**Screening of crystals that contain sodium for a chosen band gap**

Which of 9 crystals that contain sodium comes to a band gap of 3.349 eV, within 0.100 eV? Calculations with r2SCAN in the unnamed plane-wave code, made one candidate at a time, answer this.

Earlier calculations provide the following values of the mean nearest-neighbour distance for the candidates.

| candidate | structure | mean nearest-neighbour distance (Å) |
|---|---|---|
| NaLiGa2Se4 | C222_1 | 2.47 |
| Ba3Na3BiP2 | P-6 | 3.19 |
| NaLiCu2Se2 | Immm | 2.41 |
| NaLaHf2O6 | Fm-3m | 2.21 |
| NaMgAlO3 | C2/c | 1.88 |
| NaLiSe2 | P6_3/mmc | 2.68 |
| NaZn4Sb2 | R-3m | 2.74 |
| Na2Mg2SbP | Cm | 2.72 |
| NaCdSb | Pnma | 3.00 |

The choice was guided by earlier results for crystals that contain sodium, in which a larger mean nearest-neighbour distance mostly came with a smaller band gap.

I began with NaZn4Sb2, which gave 0.000 eV. As the result was below the target, the next candidate needed a smaller mean nearest-neighbour distance. NaMgAlO3, with 1.88 Å, gave 3.362 eV. Its value matches the target of 3.349 eV within the tolerance, so this is the crystal I was looking for.